Question: at which strain along [0001] under uniaxial stress does the uniaxial stress of Cr3Fe3Sn2 (P-6m2) reach -2.710 GPa, within 0.500 GPa? The answer is obtained from PBE calculations in VASP. Calculations are available only at -2, -1, +1 and +2 %.

Starting at -2 %, the value obtained is -4.993 GPa. The result is too low. The next setting, -1 %, was taken on the side indicated by the fact that more stretching needs more tensile stress. It gave -2.457 GPa. This meets the target within the tolerance. No further runs were made. An interpolated estimate of the setting for exactly -2.710 GPa is -1.10 %.